Among 11 crystals of space group P2_1/c, one with a volume per atom of 21.71 Å³, within 0.80 Å³, is sought. Candidates are calculated one at a time with PBEsol in VASP 6.6.1. Known for all candidates is the mean atomic mass, listed here:

```
candidate  mean atomic mass (u)
TiWO4                        49
CaMg2WO6                     37
RbAuBr4                     100
La2YScO6                     51
KAuCl4                       63
SrVN2                        42
HfNbO4                       56
La2S2O                       72
K5SnAs3                      60
OsSbSe                      130
TiGeO4                       31
```

Within crystals of space group P2_1/c, mean atomic mass and volume per atom mostly rise together in earlier results, with a higher mean atomic mass giving a larger volume per atom. This guides which candidate comes next. TiGeO4 comes first. Its volume per atom is 9.91 Å³. That lies below the target. Choosing a higher mean atomic mass leads to La2S2O, at 72 u, which gives 21.88 Å³. It is therefore the crystal that was sought, and no further candidates need checking.